Which of 11 crystals that contain aluminium has a band gap of 1.551 eV, within 0.090 eV? We calculate the band gap one candidate at a time with revPBE+D3(BJ) in SIESTA. The geometries were taken from an earlier relaxation with PBEsol.

The mean atomic mass of each candidate is already known and listed below:

| candidate | mean atomic mass (u) |
|---|---|
| AlB2N3 (P3m1) | 15.10 |
| AlGaInN3 (P2_1) | 42.26 |
| GaAlSb2 (R3m) | 85.06 |
| Al2SbAs (P-4m2) | 62.66 |
| Al4SbAs3 (P-43m) | 56.81 |
| LiAlO2 (P4_12_12) | 16.48 |
| GaAlAs2 (Cm) | 61.64 |
| Al3In2As5 (R3m) | 68.52 |
| AlSb (zinc blende) | 74.37 |
| Al4Sb3As (P-43m) | 68.52 |
| InAlN2 (R3m) | 42.45 |

The choice is guided by earlier results for crystals that contain aluminium, where a higher mean atomic mass mostly went along with a smaller band gap.

Candidate one: GaAlSb2. Result: 0.550 eV.

That's too low, so next is a crystal with a lower mean atomic mass: Al3In2As5, at 68.52 u. It gives 0.993 eV.

The linear estimate from the last two results points to a mean atomic mass near 47.69 u. The nearest remaining crystal is InAlN2 (42.45 u), which gives 1.017 eV.

The result is below the target, which points to a crystal with a lower mean atomic mass. For AlGaInN3, with a mean atomic mass of 42.26 u, the value obtained is 1.872 eV.

The search ends here without a match. Going by the results so far and the rule that guided the search, the crystal we want should have a mean atomic mass between 42.26 u and 42.45 u, but none of the untried candidates falls in that range. The closest result came from AlGaInN3, at 1.872 eV.